We determine the share of Mg replaced by Sc at which MgB2 (P6/mmm) has a shear modulus of 146.17 GPa. The tolerance is 4.00 GPa. Calculations use PBEsol as implemented in VASP 6.6.1. Calculations are available only at 0, 25, 50, 75 and 100 %.

The initial setting is 75 %. It yields 182.04 GPa. The result lies above the target. A second run at 100 % is needed to find the direction. It yields 203.02 GPa.

The last two runs define a straight line. This line meets the target at about 32 %. We use 25 %, the nearest available setting, and obtain 144.69 GPa. The target, 146.17 GPa, is thus met within the tolerance. In total the search took three runs.